**Finding the strain along [001] under uniaxial stress that gives Nb2WMoS8 (Cm) a wanted mean nearest-neighbour distance**

For Nb2WMoS8 (Cm), we look for the strain along [001] under uniaxial stress that brings the mean nearest-neighbour distance to 2.412 Å, within 0.001 Å. Each setting is calculated with PBE+D3(BJ), using VASP 6.6.1. The calculations are limited to -4.5, -3, -1.5 and 0 %, and no other settings are possible.

At 0 % the result is 2.417 Å. So far the result is too high. From physics we know that stretching a crystal usually moves its atoms apart. Following that, the next run is at -3 %, which gives 2.407 Å. A linear estimate through the two latest runs points to about -1.5 %. Taking the nearest setting, -1.5 %, we obtain 2.412 Å. Since this lies within the tolerance, the setting is accepted and the search ends.

Below is the full list of runs, in the same order as they were made.

| strain (%) | mean nearest-neighbour distance (Å) |
|---|---|
| 0 | 2.417 |
| -3 | 2.407 |
| -1.5 | 2.412 |